### Memo: which of the crystals of space group R3m meets the wanted mean nearest-neighbour distance

I am looking for a crystal among 9 crystals of space group R3m whose mean nearest-neighbour distance is 2.04 Å, give or take 0.03 Å. Each candidate is calculated separately with PBE in GPAW.

The mean atomic mass is already known for every candidate and is listed below.

```json
[
  {"candidate": "Cu3AgSO", "mean atomic mass (u)": 57.8},
  {"candidate": "ZrSi4GeN8", "mean atomic mass (u)": 27.7},
  {"candidate": "In2CS", "mean atomic mass (u)": 68.4},
  {"candidate": "NbCrCN", "mean atomic mass (u)": 42.7},
  {"candidate": "CaMgPI", "mean atomic mass (u)": 55.6},
  {"candidate": "MgRuP2", "mean atomic mass (u)": 46.8},
  {"candidate": "NbVPC", "mean atomic mass (u)": 46.7},
  {"candidate": "GaInBiAs", "mean atomic mass (u)": 117.1},
  {"candidate": "TaWCN", "mean atomic mass (u)": 97.7}
]
```

My choice follows a trend from earlier results for crystals of space group R3m: a higher mean atomic mass mostly means a larger mean nearest-neighbour distance. The first candidate is NbVPC, with a mean nearest-neighbour distance of 2.22 Å. Above the target, so next comes ZrSi4GeN8, whose mean atomic mass is lower at 27.7 u. It gives 1.88 Å. A linear estimate from the last two results points to a mean atomic mass near 36.6 u. The closest remaining crystal is NbCrCN, at 42.7 u, which gives 2.10 Å. I am closing this search without a match after three runs. To reach 2.04 Å, the results and the search rule put the required mean atomic mass between 27.7 u and 42.7 u, and I have no untried candidate in that interval. The nearest result came from NbCrCN, with 2.10 Å.